We want to find the strain along [0001] under uniaxial stress at which TiSiC2 (R3m) has a minimum direct gap of 2.152 eV, to within 0.006 eV. The calculations use HSE06+D3(BJ) in the unnamed plane-wave code. The crystal structures had been relaxed beforehand, using PBEsol. Keep in mind that the runs are limited to -1.6, -0.8, 0, +0.8 and +1.6 %.

The first run, at 0 %, gives 2.217 eV. Too high so far. A second run at −1.6 %, to learn the direction, gives 2.283 eV. From a linear estimate, the target should lie near +1.58 %. The closest setting available is +1.6 %, giving 2.153 eV. This lands close enough to 2.152 eV, and we stop.